### Search for a given band gap among sheets that contain hafnium

The question addressed here is which of 13 sheets that contain hafnium has a band gap of 0.334 eV, within 0.030 eV. The band gap is calculated for one candidate at a time with PBE+D3(BJ) in VASP.

Previous calculations have established the mean nearest-neighbour distance of each candidate, and these values are summarized in the table.

| candidate | form | mean nearest-neighbour distance (Å) |
|---|---|---|
| HfNbS4 | single layer | 2.491 |
| ZrHfSeS3 | single layer | 2.563 |
| ZrHf2S6 | 4 layers | 2.539 |
| HfSnTe2Se2 | 2 layers | 2.745 |
| Hf2SnSe3S3 | 2 layers | 2.590 |
| SrHfTe6 | 2 layers | 3.060 |
| ZrHfSeS5 | 2 layers | 2.381 |
| Hf3TiSe7S | 2 layers | 2.552 |
| HfSbCl | single layer | 2.742 |
| HfPt3Se8 | 2 layers | 2.535 |
| Hf2TeSe3 | single layer | 2.707 |
| ZrHfTiSe6 | 2 layers | 2.611 |
| ZrHf2TiS8 | single layer | 2.495 |

Earlier results for sheets that contain hafnium show that those with a larger mean nearest-neighbour distance mostly have a smaller band gap, and this tendency guides the choice of candidates.

The first calculation concerns Hf2TeSe3 and yields a band gap of 0.000 eV. This result is too low, so a crystal with a smaller mean nearest-neighbour distance is taken next: Hf3TiSe7S, whose mean nearest-neighbour distance is 2.552 Å. It gives 0.303 eV. The last two results, taken along a straight line, suggest a mean nearest-neighbour distance near 2.536 Å. Among those not yet calculated, HfPt3Se8 comes closest at 2.535 Å. Its result is 0.306 eV. This crystal is therefore the one sought, and the search concludes.